Searching crystals that contain nitrogen for a chosen band gap

We have 10 crystals that contain nitrogen and want one with a band gap of 4.8 eV, give or take 0.2 eV. Each candidate gets its own r2SCAN calculation in GPAW 26.7.0. The structures come from an earlier relaxation with PBE. We already know the mean atomic mass for all candidates. Here are the values.

<table>
<tr><th>candidate</th><th>structure</th><th>mean atomic mass (u)</th></tr>
<tr><td>Li7Ag2N3</td><td>R-3m</td><td>26</td></tr>
<tr><td>YSc2InN4</td><td>Cmmm</td><td>44</td></tr>
<tr><td>ScAl2GaN4</td><td>P4mm</td><td>28</td></tr>
<tr><td>GaBiN2</td><td>P3m1</td><td>77</td></tr>
<tr><td>Al3GaB2N6</td><td>P3m1</td><td>21</td></tr>
<tr><td>Al5BN6</td><td>R3</td><td>19</td></tr>
<tr><td>Ga3AlN4</td><td>P-43m</td><td>37</td></tr>
<tr><td>AlN</td><td>wurtzite</td><td>20</td></tr>
<tr><td>TiN</td><td>rock salt</td><td>31</td></tr>
<tr><td>Sc2AlGaIn2N6</td><td>Cm</td><td>42</td></tr>
</table>

In earlier results for crystals that contain nitrogen, candidates whose mean atomic mass is higher mostly have a band gap that is smaller. This guides which one the search tries. The search starts with Ga3AlN4. Its band gap is 2.7 eV. To raise the value, we try Al5BN6, with a mean atomic mass of 19 u, which is lower. It returns 4.9 eV. That matches the target of 4.8 eV, and the search ends after two runs.